Which of 14 crystals of the CsCl type has a longitudinal speed of sound of 5.60 km/s, within 0.10 km/s? The longitudinal speed of sound is calculated with PBE in SIESTA 5.4.2, one candidate at a time.

Earlier calculations give the volume per atom of each candidate:

| candidate | volume per atom (Å³) |
|---|---|
| LaAg | 27.4 |
| CsBr | 39.7 |
| AlIr | 13.8 |
| HfOs | 17.4 |
| TaW | 17.1 |
| CaPd | 22.2 |
| ZrRu | 17.6 |
| LiPb | 23.1 |
| AlNi | 12.2 |
| TiCu | 14.6 |
| NbW | 17.1 |
| NbMo | 16.9 |
| NbV | 16.0 |
| HfRu | 17.2 |

For crystals of the CsCl type, a larger volume per atom has mostly gone with a lower longitudinal speed of sound in earlier results. The choice is guided by that.

With CaPd as the starting point, the result is 3.93 km/s. Below target, so the search moves to a smaller volume per atom: AlNi at 12.2 Å³ gives 6.78 km/s. Linear estimate: a volume per atom near 16.3 Å³. The closest remaining candidate is NbV at 16.0 Å³, which yields 5.28 km/s. From the last two results, a straight line points to a volume per atom near 15.2 Å³. Running TiCu, at 14.6 Å³, gives 5.61 km/s. With a result matching 5.60 km/s, this crystal is the one looked for. It took four runs.